The aim is to identify, among 11 crystals that contain tantalum, one with a band gap of 4.504 eV within 0.200 eV. The candidates are calculated one after the other with PW91 in ABINIT 10.8.3. The structures used here had previously been relaxed with PBEsol. The following table gives the mean atomic mass of the candidates, which is available before any calculation is made.

```
candidate,structure,mean atomic mass (u)
LiTaO3,R-3,47.2
Li7TaO6,R3,23.3
TaWCN,Pmm2,97.7
ZrTaC2,P3m1,74.0
K2TaNbO6,Fm-3m,44.8
TaNbO5,Pm,50.6
TaSi2,P6_222,79.0
Ta3NiSi4,Pm,89.2
Cs2TaAgS4,Fddd,85.4
Ta2N,P-31m,125.3
YTaO4,P2/c,55.6
```

For crystals that contain tantalum, a higher mean atomic mass has mostly been found to go with a smaller band gap in earlier results, and the choice of the next candidate is guided accordingly.

The first candidate is TaNbO5, for which a band gap of 1.803 eV is obtained.

To raise the result, a crystal with a lower mean atomic mass is required, and Li7TaO6, with 23.3 u, is selected. It gives 4.506 eV.

This crystal meets the target of 4.504 eV within the tolerance and is thus the one that was sought. The search required two runs.